Our goal is a volume per atom of 22.38 Å³, within 0.70 Å³, among 12 crystals that contain lead. We compute the volume per atom of one candidate after another with PBEsol in VASP 6.6.1.

Below we list the mean atomic mass of the candidates, known beforehand.

| candidate | structure | mean atomic mass (u) |
|---|---|---|
| LiPbO3 | R3c | 52.4 |
| PbS | rock salt | 119.6 |
| Sn2PbSb4 | P1 | 133.1 |
| CsPbP | P1 | 123.7 |
| Ca3PbO | Pm-3m | 68.7 |
| PbO | zinc blende | 111.6 |
| PbSe2 | fluorite | 121.7 |
| PbS | P6_3/mmc | 119.6 |
| PbSnS2 | Pmc2_1 | 97.5 |
| MgPb2S3 | P3m1 | 89.1 |
| PbTeI6 | P1 | 137.0 |
| CdPbCl4 | P4/mmm | 76.9 |

Among crystals that contain lead, a higher mean atomic mass mostly goes with a larger volume per atom, according to earlier results. This guides our next pick. First we calculate LiPbO3, which gives a volume per atom of 11.86 Å³. Since the value lies below the target, we move to a higher mean atomic mass and take MgPb2S3, at 89.1 u. It yields 29.35 Å³. A linear estimate from the last two results points to a mean atomic mass of about 74.5 u. We take CdPbCl4, at 76.9 u the closest remaining candidate, and obtain 25.04 Å³. A straight line through the last two results puts the target at a mean atomic mass of about 69.4 u. Of the candidates left, Ca3PbO comes nearest (68.7 u), and it gives 22.18 Å³. That value matches the target, 22.38 Å³, and the search ends after four runs.